# Which of the crystals of the CsCl type that contain copper has the shear modulus I need

Which of these 8 crystals of the CsCl type that contain copper has a shear modulus of 29 GPa, within 1 GPa? I calculated the shear modulus with PBEsol in VASP 6.6.1, one candidate at a time.

For each candidate, the formation energy from earlier calculations is as follows.

\begin{tabular}{lr}
\hline
candidate & formation energy (eV/atom) \\
\hline
TiCu & -0.0471 \\
ZrCu & -0.1098 \\
LaCu & -0.0728 \\
HfCu & -0.0958 \\
NiCu & 0.0853 \\
CuIr & 0.3176 \\
CuPd & -0.1085 \\
CuRh & 0.1815 \\
\hline
\end{tabular}

For crystals of the CsCl type that contain copper, earlier results point to a pattern: a higher formation energy usually comes with a higher shear modulus. That is what I went by here.

I started with CuRh, which gives 49 GPa. Too high. I moved to TiCu, whose formation energy is lower at -0.0471 eV/atom, and got 43 GPa. To bring the value down I chose ZrCu, with a lower formation energy (-0.1098 eV/atom). It gives 29 GPa. That matches the target of 29 GPa within the tolerance, so this crystal is the one, found after three runs.